Which of 9 crystals of space group P3m1 that contain selenium has a transverse speed of sound of 2.905 km/s, within 0.040 km/s? We calculate the transverse speed of sound for one candidate at a time, with PBEsol in VASP 6.6.1. Each candidate's mean nearest-neighbour distance is known from earlier calculations and is shown below.

| candidate | mean nearest-neighbour distance (Å) |
|---|---|
| Hg4Se3S | 2.62 |
| Mg3Se2S | 2.51 |
| MgCd5Te4Se2 | 2.73 |
| Mg3Cd3Te5Se | 2.74 |
| MgZn3Se4 | 2.45 |
| Cd5HgTe4Se2 | 2.73 |
| MgBeSe2 | 2.31 |
| Be5CdSe6 | 2.25 |
| Mg3HgSe2S2 | 2.51 |

Among crystals of space group P3m1 that contain selenium, a larger mean nearest-neighbour distance mostly goes with a lower transverse speed of sound, according to earlier results. This helps us choose.

Candidate one is MgZn3Se4, and its transverse speed of sound is 2.214 km/s.

The result is below the target, so we move to a smaller mean nearest-neighbour distance. The crystal Be5CdSe6, at 2.25 Å, gives 2.926 km/s.

So this is the crystal we wanted, found after two runs.